**Looking through crystals of four elements for a set band gap**

Among 12 crystals of four elements, we look for a band gap of 3.966 eV, within 0.200 eV. Calculations with HSE06 in VASP 6.6.1 handle one candidate at a time. A separate method, PBEsol, was used to relax the structures first. Each candidate comes with a known mean atomic mass:

| candidate | structure | mean atomic mass (u) |
|---|---|---|
| ZrTiPb2O6 | P2_1/c | 65 |
| CrCuTeSe | P3m1 | 81 |
| Cs2KCrF6 | Fm-3m | 47 |
| KIn3Sb2Te2 | P-4m2 | 110 |
| KLaTiO4 | P4/nmm | 41 |
| SiGe2SnO8 | P3m1 | 35 |
| Al4Ga2As5N | P3m1 | 53 |
| Hf2TiSiO8 | Cmm2 | 47 |
| Al4Ga3In3Sb10 | Pm | 94 |
| MgTiSb2S6 | R3 | 51 |
| CsK3Ag4O4 | Imm2 | 62 |
| KLaTi2O6 | Amm2 | 37 |

For crystals of four elements, the mean atomic mass and the band gap tend to move in opposite directions. Earlier results show that a higher mean atomic mass mostly means a smaller band gap. The search follows that hint.

First up is Hf2TiSiO8, with a result of 3.744 eV. The result is too low. The next pick is KLaTiO4, with a lower mean atomic mass of 41 u. It returns 4.042 eV. This crystal matches 3.966 eV closely enough. The search is over.